Selecting from films with (100) faces by electron affinity

Find which of 12 films with (100) faces has an electron affinity within 0.1 eV of 3.9 eV. Each candidate is calculated in turn, using BLYP in SIESTA 5.4.2. The crystal structures had previously been relaxed with PBE. The following table lists the band gap for each candidate, taken from earlier calculations.

| candidate | crystal structure | film | band gap (eV) |
|---|---|---|---|
| AlGa2InO6(100) | – | 12 Å, In at the surface | 2.32 |
| Si5Ge(100) | I-4m2 | 5.9 Å, H-capped | 1.68 |
| Ga3SbAs2(100) | I-4m2 | 6.3 Å | 0.26 |
| AlGaO3(100) | – | 12 Å, Al at the surface | 3.00 |
| Ga2InAsP2(100) | Imm2 | 8.1 Å | 1.34 |
| TiSiO4(100) | Cmmm | 12.6 Å | 1.36 |
| Al2O3(100) | C2/m | 11.6 Å | 4.50 |
| ScAlGa2O6(100) | – | 12 Å, Sc at the surface | 3.36 |
| Ga5Sb2As2P(100) | Imm2 | 8.3 Å | 0.97 |
| ScSnSe2I(100) | I-4m2 | 6.8 Å | 0.61 |
| Sc2GeTe3Se(100) | Imm2 | 8.7 Å | 0.52 |
| As2Te3(100) | C2/m | 20.9 Å | 0.57 |

In earlier results for films with (100) faces, the band gap and electron affinity mostly move in opposite directions, a larger band gap going with a smaller electron affinity. This shapes the choice.

Candidate 1 is Si5Ge(100), with an electron affinity of 2.9 eV.

The value is too low. Moving to a smaller band gap, Ga3SbAs2(100) (0.26 eV) gives 4.1 eV.

A straight line through the last two results puts the target at a band gap of about 0.50 eV. Of those left, Sc2GeTe3Se(100) is nearest (0.52 eV) and gives 3.8 eV.

The result agrees with the target of 3.9 eV within the tolerance, so this is the crystal sought.